**Search over pressure for a target lattice parameter a in Li2P3 (C2/m)**

At which pressure does the lattice parameter a of Li2P3 (C2/m) come to 5.7087 Å, to within 0.0100 Å? Calculations with PET-OMat-S+D3(BJ) in UPET are used to answer this. Calculations are available only at the following settings: 0, 1.5, 3, 4.5 and 6 GPa.

At 0 GPa, the initial calculation yields 5.8559 Å. So far the result is too high. It is known that pressure usually shortens the lattice parameters. The search therefore moves to 1.5 GPa, which yields 5.7844 Å. From the last two runs, a linear estimate puts the target at about 3.1 GPa. Of the settings available, 3 GPa lies closest, and there the result is 5.7263 Å. Although the last step brought the value closer to the target, it was insufficient, and a run at 4.5 GPa, further along, follows. It yields 5.6780 Å. Although the target of 5.7087 Å lies between the results for 3 GPa and 4.5 GPa, two adjacent settings, neither result is within the tolerance, and no further setting remains. Of the two, 3 GPa is closer, with 5.7263 Å. A linear estimate places the target at about 3.5 GPa.

For reference, all runs are summarised below in chronological order.

<table>
<tr><th>pressure (GPa)</th><th>a (Å)</th></tr>
<tr><td>0</td><td>5.8559</td></tr>
<tr><td>1.5</td><td>5.7844</td></tr>
<tr><td>3</td><td>5.7263</td></tr>
<tr><td>4.5</td><td>5.6780</td></tr>
</table>